# Which of the crystals that contain gallium meets a target band gap

Here the question is which of 13 crystals that contain gallium reaches a band gap of 1.170 eV, within 0.050 eV. We answer it by calculating one candidate after another with rSCAN in GPAW. All calculations start from structures that PBE had already relaxed.

For every candidate, the mean atomic mass is available beforehand and appears in the table below.

| candidate | structure | mean atomic mass (u) |
|---|---|---|
| Ga3In2As2P3 | Cm | 68.2 |
| AlGaSbP | I2_12_12_1 | 62.4 |
| GaInSbP | Pmm2 | 84.3 |
| AlGa2Sb3 | Cm | 88.6 |
| Ga2InP3 | P3m1 | 57.9 |
| BaCaGa4 | Pmmm | 76.0 |
| Ga2PN | P3m1 | 46.1 |
| Al2GaAs2P | Imm2 | 50.8 |
| GaAgO2 | P6_3/mmc | 52.4 |
| GaAlSb2 | R3m | 85.1 |
| GaTlBi2 | P4/mmm | 173.0 |
| Sc2GaN3 | P-3m1 | 33.6 |
| Al3Ga2BP6 | P3m1 | 34.8 |

Earlier results for crystals that contain gallium show that those with a higher mean atomic mass mostly have a smaller band gap, and this guides the choice of the next candidate. The first candidate is GaInSbP, and its band gap is 0.000 eV. Too low, so we pick a crystal with a lower mean atomic mass. The choice is Sc2GaN3, at 33.6 u, which gives 1.198 eV. The search therefore ends with this crystal, after two runs.